Search over pressure for a target density of Mn3GeN (Pm-3m)

We search for the pressure that brings the density of Mn3GeN (Pm-3m) to 8.29 g/cm³ ± 0.02 g/cm³, using PBEsol in the unnamed plane-wave code. No settings other than -2, -1, 0, 0.3, 0.7, 1.5, 3, 5, 7.5 and 10 GPa can be run.

The search begins at 0.3 GPa, with a result of 8.15 g/cm³.
The value so far is too low. Since pressure raises the density, the next run uses 0.7 GPa, which gives 8.16 g/cm³.
A straight line through the last two runs reaches the target at about 5.90 GPa. The nearest available setting is 5 GPa, which gives 8.28 g/cm³.
This meets the target within the tolerance, which ends the search.